### Finding the pressure that sets the lattice parameter a of BN (P6_3/mmc)

Here the pressure is varied until the lattice parameter a of BN (P6_3/mmc) lies within 0.0005 Å of 2.5081 Å. Every run uses rev-vdW-DF2 and the program Quantum ESPRESSO. Only the settings 0, 1, 2 and 4 GPa can be computed. Intermediate values are not available.

The first run, at 0 GPa, gives 2.5126 Å. As the current value is too high and pressure usually shortens the lattice parameters, the search moves to 2 GPa. This gives 2.5078 Å.

The value is now close enough to 2.5081 Å, and no further runs are needed. Interpolated between the runs, the setting for exactly 2.5081 Å comes out at about 1.87 GPa.